**The electron affinity of single layers and the choice of a candidate**

One at a time, candidates from 13 single layers are calculated with LDA in SIESTA until one shows an electron affinity of 2.079 eV, within 0.090 eV. From earlier calculations, the band gaps of the candidates are as follows.

| candidate | band gap (eV) |
|---|---|
| VReSe4 | 1.12 |
| InS | 2.07 |
| GeSnBi4Te8 | 0.68 |
| In2S3 | 0.90 |
| W2MoSe6 | 1.63 |
| Tl2Se | 1.04 |
| PbO | 2.63 |
| ScGaS3 | 0.98 |
| MoTe4Br | 0.86 |
| Sc2Te3 | 0.36 |
| InTe | 1.73 |
| InSe | 1.74 |
| Y2MgH8 | 2.47 |

For single layers, previous results indicate that the electron affinity is mostly smaller where the band gap is larger. The search uses this to select candidates. The first candidate is W2MoSe6, whose electron affinity comes out as 3.893 eV. This is too high, so a crystal with a larger band gap comes next: PbO, with a band gap of 2.63 eV. It gives 2.071 eV. The result agrees with 2.079 eV within the tolerance, which identifies this crystal as the one sought.